Question: which of 9 crystals of space group Pm-3 has a lattice parameter a of 4.4878 Å, within 0.0200 Å? The lattice parameter a is calculated for one candidate at a time with SevenNet-l3i5 in SevenNet 0.13.0.

Listed below, the mean atomic mass of every candidate, known beforehand.

| candidate | mean atomic mass (u) |
|---|---|
| V6FePd | 58.5 |
| V6AlAs | 50.9 |
| Ta6CuAu | 168.3 |
| Mn6AlSi | 48.1 |
| Nb6HgSn | 109.6 |
| Ta6AuPd | 173.6 |
| V6NiSi | 49.1 |
| CoAgMo6 | 92.8 |
| V6FeNi | 52.5 |

Guide for the search: in crystals of space group Pm-3, earlier results pair a higher mean atomic mass mostly with a larger lattice parameter a.

For CoAgMo6, calculated first, the result is 4.9731 Å. Since the value is above the target, Mn6AlSi follows, with its lower mean atomic mass of 48.1 u. It gives 4.4940 Å. This crystal meets the target within tolerance, found after two runs. End of search.